Biaxial strain in the (10-10) plane and the minimum direct gap of Zn2GeSnO6 (R3)

We seek the biaxial strain in the (10-10) plane at which Zn2GeSnO6 (R3) has a minimum direct gap of 3.118 eV, within 0.020 eV. The answer comes from HSE06@PBE calculations in GPAW. The crystal structures had been relaxed with PBEsol before these calculations. We can compute results at -0.8, 0, +0.8 and +1.6 %, and at no other setting.

A first run at +1.6 % gives 2.988 eV. The search started from an extreme setting. That run gave a value that was too low. All remaining settings therefore lie on one side. The next choice was 0 %, which gave 3.253 eV. Drawing a straight line through the last two results gives about +0.82 %. The run at +0.8 %, the nearest setting, yields 3.125 eV. This meets the target of 3.118 eV within the tolerance. The search ends after three runs.